For WMoSe2S2 (Pm), we want to find the biaxial strain in the (001) plane at which the volume per atom comes to 17.9 Å³, within 0.1 Å³. We answer this with calculations using PET-OMAD-S+D3(BJ) in UPET 0.3.1. The settings available to us are limited to -1, 0, +1 and +2 %, so the search has to stay within these values.

We begin at 0 %. This first run gives 17.6 Å³.

The value so far is too low. We know that stretching a crystal usually gives it more volume, so the next setting should lie on the side this points to. We try +2 %, which gives 18.1 Å³.

If we draw a straight line through the last two results, it meets the target at roughly +1.2 %. We take the closest available setting, +1 %, and get 17.9 Å³.

That result lies within the tolerance, and we can stop here. The search took three runs.